**Screening crystals of space group R3m for a target mean nearest-neighbour distance**

I want to find, among 11 crystals of space group R3m, one with a mean nearest-neighbour distance of 2.8221 Å, within 0.0300 Å. I compute the candidates one after another with SevenNet-0+D3(BJ) in SevenNet 0.13.0.

The table lists the known mean atomic mass of each candidate.

```
candidate     mean atomic mass (u)
In2AsP                          84
LaScSb2O6                       52
MoSeS                           69
ScAlN2                          25
Mg2Zn3Cd2Se7                    73
AlGa4P5                         46
AlGa4As5                        68
AlGa4N5                         38
Si7SnC8                         26
MgSnN2                          43
InTe                           121
```

For crystals of space group R3m, earlier results show the mean atomic mass and the mean nearest-neighbour distance mostly rising together: a higher mean atomic mass, a larger mean nearest-neighbour distance. I choose the candidates with this in mind. Run 1: AlGa4As5, with a mean nearest-neighbour distance of 2.4551 Å. The last value is too low. I continue with In2AsP, whose mean atomic mass of 84 u is higher, and get 2.5673 Å. From a straight line through the previous two points, I expect the target at a mean atomic mass of roughly 120 u. I calculate InTe (121 u), the nearest one left, and obtain 2.8258 Å. The result is close enough to 2.8221 Å, so this crystal is my answer.